The goal is a mean nearest-neighbour distance of 2.64 Å, to within 0.05 Å, among 11 crystals of space group Imm2. Candidates are calculated one after another with rVV10 in the unnamed code.

The candidates and their known mean atomic mass:

```
candidate    mean atomic mass (u)
WMo3Te4Se4                  108.2
NbMo3Te6Se2                 108.7
WMo3Te6Se2                  116.3
WMo3Te8                     124.4
NbMo3S8                      53.1
B2PN                         16.7
InB3N4                       25.4
W2TeSe3                     122.0
AlB3N4                       14.4
TaMo3S8                      60.4
B2AsN                        27.6
```

Guide for the choice: in earlier results for crystals of space group Imm2, the mean nearest-neighbour distance was mostly larger where the mean atomic mass was higher.

The calculation for NbMo3S8, the first candidate, yields 2.45 Å. The value falls short of the target, so the next candidate has a higher mean atomic mass. TaMo3S8, at 60.4 u, gives 2.45 Å. Too low, so next comes a crystal with a higher mean atomic mass: NbMo3Te6Se2, at 108.7 u. It gives 2.71 Å. From the last two results, a linear estimate puts the target near a mean atomic mass of 95.7 u. The next candidate is therefore WMo3Te4Se4, with 108.2 u. It gives 2.64 Å. It meets the target 2.64 Å, and the search ends with this crystal.